Which of 12 crystals of space group P1 has a band gap of 2.9 eV, to within 0.1 eV? The band gap is calculated for one candidate at a time, with LDA in CP2K 2026.2. From previous calculations we already know the formation energy of each candidate. These values are collected in the following table.

```
candidate      formation energy (eV/atom)
Ga4In2SbAs3P2                       -0.27
Si6GeSnC4                            0.26
Ge2SnTe2Se                          -0.15
GaAg2BSe3S                          -0.30
Si2Se3S                             -0.45
Ga2In4As3P3                         -0.25
Cd2GeSnAs4                          -0.02
Na2ZnSnO4                           -1.82
Ge4Sn2TeSe5                         -0.23
Si3GeN4O2                           -1.70
ZrSi3Ge5Pb                           0.16
AlGa2InSb3P                         -0.15
```

Previous work on crystals of space group P1 shows that a higher formation energy mostly comes with a smaller band gap, which gives us a sensible order in which to try the candidates. The first candidate is Ge2SnTe2Se, whose band gap comes out at 0.3 eV. The result is below the target, so we move to a crystal with a lower formation energy. We choose Si3GeN4O2 (-1.70 eV/atom), which gives 4.9 eV. The result is above the target, so we move to a crystal with a higher formation energy. We choose Si2Se3S (-0.45 eV/atom), which gives 1.8 eV. Over three runs, no crystal matched. Taking the results and the search rule together, the formation energy of the crystal sought ought to lie between -1.70 eV/atom and -0.45 eV/atom. No candidate left untried has a value in that range, so the search ends here. The best result was 1.8 eV, for Si2Se3S.